Matching a wanted minimum direct gap among crystals that contain antimony

Candidate by candidate, MS2 calculations in VASP 6.6.1 test 9 crystals that contain antimony for a minimum direct gap within 0.1 eV of 3.4 eV. The structures come from an earlier relaxation with PBEsol. We already know the mean atomic mass for all candidates. Here are the values.

| candidate | structure | mean atomic mass (u) |
|---|---|---|
| InAlSb2 | P3m1 | 96 |
| NaSbTe2 | R-3m | 100 |
| AlSb | wurtzite | 74 |
| Li2NbSbO6 | R3 | 32 |
| SrMg2Sb2 | P-3m1 | 76 |
| AlIn3SbAs3 | R3m | 90 |
| AlInSbAs | P3m1 | 85 |
| SrCd2Sb2 | P-3m1 | 111 |
| InAlSb2 | R3m | 96 |

Among crystals that contain antimony, a higher mean atomic mass mostly goes with a smaller minimum direct gap, according to earlier results. The search uses this to pick its next candidate.

First up is SrCd2Sb2, yielding 0.2 eV. To raise the value, we try Li2NbSbO6, with a mean atomic mass of 32 u, which is lower. It returns 3.5 eV. That matches the target of 3.4 eV, and the search ends after two runs.